The aim was a mean nearest-neighbour distance of 2.0058 Å for GaInN2 (Cm), to within 0.0010 Å, by adjusting the strain along [001] under uniaxial stress. The calculations used PBEsol in VASP 6.6.1. Please keep in mind that only -3, -1.5, 0, +1.5 and +3 % can be computed. Intermediate settings are not accessible.

At 0 %, the calculation gives 1.9962 Å.

At this point the result is too low. It is known that stretching a crystal usually moves its atoms apart, so the search moves to +1.5 %. This gives 2.0013 Å.

Drawing a straight line through the two most recent points puts the target near +2.8 %, so the next run is at +3 %, the closest setting available, and it yields 2.0061 Å.

The result is within the tolerance, which ends the search after three runs.